Task: among 11 crystals of space group Imm2, find one with a maximum zone-centre phonon frequency without LO shift of 621.19 cm⁻¹, within 20.00 cm⁻¹. Method: PET-MAD-S 1.6. Program: UPET 0.3.1. One candidate per run. Known values of mean nearest-neighbour distance from earlier calculations are given in the table for each candidate.

```
candidate  mean nearest-neighbour distance (Å)
B5SbP4                                    1.98
Al2GaSb3                                  2.67
Zn3Te2Se                                  2.53
HfTi2CN2                                  2.15
HfNbVN3                                   2.13
In2BSb2As                                 2.40
Ti2MoCN2                                  2.11
HfMoP2                                    2.51
Hf2NbCN2                                  2.24
Cd4PbSe5                                  2.68
AlGaInSb3                                 2.70
```

The choice uses a trend seen before in crystals of space group Imm2. Crystals of this kind with a larger mean nearest-neighbour distance mostly have a lower maximum zone-centre phonon frequency without LO shift. The first candidate, Zn3Te2Se, gives 210.11 cm⁻¹. The result is too low. Next is a crystal with a smaller mean nearest-neighbour distance: B5SbP4, with 1.98 Å. It gives 794.66 cm⁻¹. A straight line through the last two results puts the target at a mean nearest-neighbour distance of about 2.14 Å. Of the candidates left, HfTi2CN2 comes nearest with 2.15 Å, and it gives 640.12 cm⁻¹. This crystal meets the target. The search is complete.